### Ti2NiIrSi2 (P2_1/m): finding the right strain along [001] under uniaxial stress for a target transverse strain

At which strain along [001] under uniaxial stress does the transverse strain of Ti2NiIrSi2 (P2_1/m) come to 0.30 %, give or take 0.05 %? We answer this with PET-OMat-S runs in UPET. The available settings are limited to -1.5, -0.75, +0.75 and +1.5 %, and the answer must be sought among these.

At -1.5 % the first run comes out at 0.54 %. The value so far is too high. Since a crystal that is stretched in one direction usually shrinks across it, the next run uses -0.75 %, which gives 0.27 %. This falls within the tolerance of the target, and the search ends after two runs. By interpolation between runs, 0.30 % exactly would sit at about -0.833 %.